### Screening of crystals that contain molybdenum for a target density of states near the Fermi level

LDA calculations in VASP 6.6.1 are used to identify, among 11 crystals that contain molybdenum, a crystal whose density of states near the Fermi level equals 0.68 states/eV per atom within 0.02 states/eV per atom. One candidate is calculated at a time. For each candidate, the mean nearest-neighbour distance obtained in earlier calculations is summarised in the table below.

```
candidate,mean nearest-neighbour distance (Å)
Ta3Mo (P4/mmm),2.79
Co2MoB4 (Immm),1.91
ReMoP2Cl2 (P-6m2),2.48
NbMo2 (CdI2 type),2.73
ZrMoCN (P3m1),2.18
TaWMoP3 (P3m1),2.45
NbWMo (Fmm2),2.70
TaMoN (R3m),2.12
MoC (P6_3/mmc),2.17
PtMoTe2S2 (P-6m2),2.56
TaMo2N3 (P-6m2),2.17
```

In previous results for crystals that contain molybdenum, the mean nearest-neighbour distance and the density of states near the Fermi level tend to rise together, so a larger mean nearest-neighbour distance is taken to indicate a higher density of states near the Fermi level when candidates are selected.

Calculation of the first candidate, Co2MoB4, gives 0.26 states/eV per atom. The result lies below the target, and the next candidate is therefore TaWMoP3, whose mean nearest-neighbour distance is larger at 2.45 Å. A value of 0.44 states/eV per atom is obtained. As the result is too low, NbMo2 is calculated next, its mean nearest-neighbour distance of 2.73 Å being larger. It yields 0.53 states/eV per atom. The value falls short of the target, so a candidate with a larger mean nearest-neighbour distance is chosen. For Ta3Mo (2.79 Å), 1.10 states/eV per atom is obtained. The search was concluded without a match. Based on the results obtained and the selection rule applied, the sought crystal is expected to have a mean nearest-neighbour distance between 2.73 Å and 2.79 Å, but no untried candidate falls within this interval. The closest result, 0.53 states/eV per atom, was obtained for NbMo2.